The aim is to find which of 11 crystals of space group P6_3mc has a longitudinal speed of sound of 3.472 km/s, within 0.200 km/s. The longitudinal speed of sound is calculated for one candidate at a time with PBEsol in VASP 6.6.1.

Earlier calculations provide the volume per atom for all candidates, as listed below.

| candidate | volume per atom (Å³) |
|---|---|
| MoSiC2 | 11.5 |
| NbNiGe | 14.1 |
| TiSi2C3 | 11.2 |
| CuTeCN | 22.8 |
| CaAlBiO | 22.2 |
| BeAuSb | 19.6 |
| MgHgSe2 | 27.6 |
| Si2GeC3 | 10.9 |
| ZnSe | 22.4 |
| CsSnAs | 34.9 |
| MgHgS2 | 24.0 |

Earlier results for crystals of space group P6_3mc show that those with a larger volume per atom mostly have a lower longitudinal speed of sound. This was used to guide the choice.

The first calculation is for ZnSe and gives 4.402 km/s. The value exceeds the target. Next is MgHgS2, whose volume per atom is larger, at 24.0 Å³. The result is 4.008 km/s. A straight line through the last two results puts the target at a volume per atom of about 26.2 Å³. Of the crystals left, MgHgSe2 comes nearest, at 27.6 Å³, and gives 3.427 km/s. Since the result agrees with 3.472 km/s, this crystal is the one that was looked for.